Using VASP with PBE, we screen 10 crystals that contain oxygen one by one for a mean nearest-neighbour distance of 1.522 Å within 0.020 Å. Already known for all candidates is the mean atomic mass, shown below.

| candidate | structure | mean atomic mass (u) |
|---|---|---|
| Zr3HfO8 | R-3m | 48 |
| TiBO3 | R-3c | 21 |
| LaLu2TiO6 | P3m1 | 63 |
| TiWO4 | Pc | 49 |
| Pb2TeO | R-3m | 139 |
| Ba2SrZr3O9 | Amm2 | 52 |
| NaNbBi2O6 | P4mm | 63 |
| Na2ZrAlBO6 | R3m | 25 |
| Sr4Zr2SnPbO12 | P4/m | 53 |
| HfW3O8 | P2/m | 72 |

Earlier results for crystals that contain oxygen show that a higher mean atomic mass mostly goes with a larger mean nearest-neighbour distance, which guides the choice. For Ba2SrZr3O9, the first candidate, the mean nearest-neighbour distance is 2.247 Å. The value is too high. TiBO3, with a lower mean atomic mass (21 u), gives 1.527 Å. This crystal fulfils the requirement, and the search is complete after two runs.